Which of 9 crystals with the rutile structure has a lattice parameter a of 5.59 Å, within 0.08 Å? Runs with PBEsol in VASP test one candidate at a time. For every candidate, the mean atomic mass is known in advance. It is listed below.

| candidate | mean atomic mass (u) |
|---|---|
| MoO2 | 42.65 |
| CaSi2 | 32.08 |
| MgBr2 | 61.37 |
| GeTe2 | 109.28 |
| WO2 | 71.95 |
| PtO2 | 75.69 |
| BeF2 | 15.67 |
| PbF2 | 81.73 |
| CrO2 | 28.00 |

Earlier results for crystals with the rutile structure show a trend. Those with a higher mean atomic mass mostly have a larger lattice parameter a. This guides the choice of candidates.

First candidate: PtO2. Its lattice parameter a comes out at 4.52 Å. Below the target. Next candidate: GeTe2, with a higher mean atomic mass of 109.28 u. Result: 6.58 Å. This is too high. The next choice is PbF2, whose mean atomic mass is lower, at 81.73 u. It gives 5.59 Å. This crystal is the one sought. The search ends.